Adjusting the share of C replaced by Ge to reach a target lattice parameter a in Si3Sn2C5 (P3m1)

Here we search for the share of C replaced by Ge that gives Si3Sn2C5 (P3m1) a lattice parameter a of 3.797 Å, to within 0.040 Å. The calculations are done with PBE, using GPAW. The settings available to us are limited to 0, 60, 80 and 100 %, so the search has to stay within these values.

The search starts at 0 %, where the result is 3.297 Å. With 80 %, the next run gives 3.954 Å. We chose this setting because the first run, made at one end of the range, gave a value that was too low, which leaves only the settings on one side. A straight line through the last two runs reaches the target at about 61 %. The nearest setting available is 60 %, and it gives 3.776 Å. This is close enough to the target of 3.797 Å, so the search ends after three runs.

To keep track of the steps, all runs are collected here in the order they were carried out.

| share replaced (%) | a (Å) |
|---|---|
| 0 | 3.297 |
| 80 | 3.954 |
| 60 | 3.776 |